## Selecting from crystals that contain cadmium by target transverse speed of sound

The aim is to find, among 14 crystals that contain cadmium, one with a transverse speed of sound of 1.743 km/s, to within 0.050 km/s. The transverse speed of sound is calculated with Stillinger-Weber in LAMMPS, one candidate at a time. The mean atomic mass of each candidate is already known and is listed below.

```
candidate           mean atomic mass (u)
Zn3CdTeS3 (P3m1)                      67
Cd2Hg2SeS3 (Pmm2)                    100
Cd4HgTe4Se (Imm2)                    124
CdTe (P6_422)                        120
Cd2SeS (Pmn2_1)                       84
ZnCd5SeS5 (P2)                        72
Cd4TeSeS2 (Amm2)                      90
ZnCdHg4Te3Se3 (Cm)                   133
Cd2HgSeS2 (P3m1)                      95
Zn2Cd2TeSe3 (R3m)                     90
Zn2Cd2Se3S (Fmm2)                     78
Zn2Cd3Te2Se2S (Cm)                    91
Cd8Te7Se (Pmm2)                      117
ZnCd3Se4 (P2_1)                       90
```

Earlier results suggest that, within crystals that contain cadmium, the transverse speed of sound is mostly lower where the mean atomic mass is higher. This informs the next choice.

1. The search starts with Zn2Cd2TeSe3, which gives 2.211 km/s.
2. As the value is above the target, Cd8Te7Se is chosen next for its higher mean atomic mass of 117 u. It yields 1.889 km/s.
3. A straight line through the last two results puts the target at a mean atomic mass of about 129 u. Of those left, ZnCdHg4Te3Se3 comes nearest (133 u) and gives 1.604 km/s.
4. By a linear estimate, the target corresponds to a mean atomic mass of about 125 u. Of the remaining candidates, Cd4HgTe4Se is closest at 124 u. Its result is 1.767 km/s.

The search ends with this crystal, which meets the target after four runs.